Among 10 crystals that contain sulfur, the search looks for a maximum zone-centre phonon frequency without LO shift of 380.08 cm⁻¹, allowing 8.00 cm⁻¹. Each candidate is calculated separately with PET-OMat-S in UPET. The candidates and their known mean atomic masses:

```
candidate,structure,mean atomic mass (u)
Sn3TeSeS,P3m1,99
Ge8Se5S3,C2/m,67
Ge2SeS,P4/mmm,64
MgCdSeS,Pmm2,62
Mg2Cd2HgS5,P3m1,63
Li2InBS4,I-4,33
Ge2TeS,Pm,76
Mg2Pb3Se2S3,R3m,92
YMnS3,cubic perovskite,48
FeCo2S4,C2/m,43
```

The search is guided by earlier results for crystals that contain sulfur, in which a higher mean atomic mass mostly came with a lower maximum zone-centre phonon frequency without LO shift.

1. Run 1: Ge2TeS, with a maximum zone-centre phonon frequency without LO shift of 254.72 cm⁻¹.
2. This is too low, so the next candidate has a lower mean atomic mass: MgCdSeS, with 62 u. It gives 314.85 cm⁻¹.
3. Fitting a straight line to the last two points places the target near a mean atomic mass of 47 u. YMnS3, with 48 u, is nearest among those left and yields 387.60 cm⁻¹.

This crystal is the one sought, and the search stops after three runs.